At which share of Li replaced by Ag does the density of states near the Fermi level of Li (bcc) reach 0.371 states/eV per atom, within 0.010 states/eV per atom? This is determined by calculations with WC in FLEUR MaX-R8.1. Prior to these calculations, all structures were relaxed with PBEsol. No settings other than 0, 25, 50 and 75 % were considered in the calculations.

A first run is made at 75 %. It gives 0.284 states/eV per atom. The extreme setting used first gave too low a value. Consequently, only the settings on one side were left to be tried, and the run with 50 % followed, yielding 0.286 states/eV per atom. Continuing in the same direction, a run at 25 % is made, as the last step fell short. It yields 0.372 states/eV per atom. This value lies within the tolerance, so the search was concluded after three runs. Interpolation between the runs places the exact value of 0.371 states/eV per atom at about 25.3 %.